One of 8 hafnium-doped crystals that contain lithium is wanted with a change in volume per atom of -4.3 %, within 0.1 %. Candidates are calculated one at a time with r2SCAN, using VASP. Previous calculations supply the starting point here, namely the distance to the site's neighbours of each candidate:

```
candidate  crystal structure                      defect  mean distance to neighbours (Å)
LiZrAlPd               F-43m  Hf-doped, cell of 32 atoms                           2.7286
LiTaO3                   R3c  Hf-doped, cell of 40 atoms                           2.1299
LiBiO3                   R3c  Hf-doped, cell of 40 atoms                           2.0772
Li2TaSbO6                 R3  Hf-doped, cell of 40 atoms                           2.0585
LiGa3             Cu3Au type  Hf-doped, cell of 32 atoms                           2.8853
Na5Li3                 Im-3m  Hf-doped, cell of 32 atoms                           3.3842
Li2NbBiO6                 R3  Hf-doped, cell of 40 atoms                           2.0875
Li                       bcc  Hf-doped, cell of 54 atoms                           3.0581
```

The choice is guided by a trend seen in earlier results for hafnium-doped crystals that contain lithium: those with a larger distance to the site's neighbours mostly have a smaller change in volume per atom.

1. For Hf-doped Li2NbBiO6, the first crystal tried, the result is 0.3 %.
2. That is too high, so the next candidate should have a larger distance to the site's neighbours: Hf-doped Na5Li3, with 3.3842 Å. It gives -4.2 %.

This result is close enough to the target of -4.3 %, which makes this crystal the one sought.